The question here is which of 13 crystals that contain sodium has an effective electron mass of 0.14 mₑ, within 0.02 mₑ. The effective electron mass is calculated with r2SCAN in GPAW 26.7.0, one candidate at a time.

The table below lists the minimum direct gap of each candidate, taken from earlier calculations.

```
candidate	minimum direct gap (eV)
NaAgF2 (P3m1)	1.406
NaPbI3 (cubic perovskite)	1.632
NaHO (Cmcm)	3.689
Na2ZnSiO4 (Pc)	4.088
NaCaP (P-62m)	1.749
CsNa2As (Heusler)	1.186
NaBr (Cmcm)	4.518
Na2Cu2TeSe (P4mm)	0.724
NaSrCO3F (P-6m2)	4.180
Cs2NaAlF6 (Fm-3m)	8.064
NaSbF6 (R-3)	6.479
Na2AgSbBr6 (Fm-3m)	2.197
NaBr (rock salt)	4.983
```

Earlier results for crystals that contain sodium show that those with a larger minimum direct gap mostly have a larger effective electron mass. This guides the choice of the next candidate. The search opens with NaBr (Cmcm), whose effective electron mass is 0.35 mₑ. The result is too high. Following the rule of thumb, we pick Na2AgSbBr6, which has a smaller minimum direct gap of 2.197 eV, and obtain 0.28 mₑ. Being above the target, this points to a smaller minimum direct gap, so we try Na2Cu2TeSe at 0.724 eV. It yields 0.13 mₑ. This is the crystal that was sought, so the search ends here.